The aim is to identify, among 10 crystals of space group Immm that contain nitrogen, a crystal whose density of states near the Fermi level is 0.68 states/eV per atom to within 0.01 states/eV per atom. Candidates are calculated one after another with PBEsol using VASP.

The mean nearest-neighbour distance of each candidate is known from earlier calculations and is listed below.

\begin{tabular}{lr}
\hline
candidate & mean nearest-neighbour distance (Å) \\
\hline
Zr2Hf3CN4 & 2.2595 \\
Ti2NbCN2 & 2.1312 \\
Nb2VN3 & 2.1157 \\
Hf2NbCN2 & 2.2238 \\
Zr3CN2 & 2.2898 \\
Nb3V2CN4 & 2.1080 \\
Zr2NbCN2 & 2.2473 \\
Zr2VN3 & 2.1761 \\
NbCr4N5 & 2.0348 \\
HfTi2V2N5 & 2.0741 \\
\hline
\end{tabular}

In earlier results for crystals of space group Immm that contain nitrogen, the density of states near the Fermi level was mostly lower when the mean nearest-neighbour distance was larger. This tendency is used to select among the candidates.

The first candidate is Zr2VN3, with a density of states near the Fermi level of 0.50 states/eV per atom. Too low, so the search moves to a smaller mean nearest-neighbour distance. HfTi2V2N5, with 2.0741 Å, gives 0.63 states/eV per atom. On a straight line through the last two points, the target corresponds to a mean nearest-neighbour distance of approximately 2.0349 Å. The nearest remaining crystal, NbCr4N5 (2.0348 Å), gives 0.68 states/eV per atom. This value lies within the tolerance, which identifies the crystal sought. The search stops after three runs.